Target: a maximum zone-centre phonon frequency without LO shift of 150.72 cm⁻¹, within 10.00 cm⁻¹. Candidates: 12 crystals of space group P2_13. Method: PET-OMat-S in UPET 0.3.1, one candidate per run.

Candidates, with their mean atomic mass as already known:

```
candidate,mean atomic mass (u)
AuSnSb,145.81
CoGe,65.78
MoGe,84.29
CoSi,43.51
AlCo,42.96
BaPtBi,180.46
GaFe,62.78
FeSi,41.97
RuGe,86.85
RuSi,64.58
OsSi,109.16
PtGe,133.86
```

Earlier results for crystals of space group P2_13 show that those with a higher mean atomic mass mostly have a lower maximum zone-centre phonon frequency without LO shift. This guides the choice of candidates.

The calculation for CoGe comes first and yields 281.48 cm⁻¹. Too high. A crystal with a higher mean atomic mass is chosen, OsSi (109.16 u), and gives 468.81 cm⁻¹. Contrary to the rule of thumb, OsSi lies further from the target. Factors other than the mean atomic mass play a part. The search goes on. Since the value is above the target, the search moves to a higher mean atomic mass. AuSnSb, at 145.81 u, yields 146.61 cm⁻¹. This matches 150.72 cm⁻¹ within the tolerance. The search ends here.